The aim here is to find the biaxial strain in the (0001) plane at which WMoSe4 (P-6m2) has a minimum direct gap of 1.209 eV, within 0.020 eV. The calculations use PBE+D3(BJ) in GPAW 26.7.0. The available runs cover -1.2, 0, +1.2 and +2.4 %, and nothing in between or beyond.

We start at +2.4 %, which gives 1.098 eV. At the end of the range, the first run gave a value that is too low. That leaves settings on one side only. Next is 0 %, which gives 1.320 eV.

Going by a straight line through the last two runs, the target should be at about +1.2 %. Running at the nearest setting, +1.2 %, gives 1.204 eV. This is close enough to the target of 1.209 eV, and the search ends after three runs.

All runs mentioned so far are collected below, in the order they were carried out.

| strain (%) | minimum direct gap (eV) |
|---|---|
| 2.4 | 1.098 |
| 0 | 1.320 |
| 1.2 | 1.204 |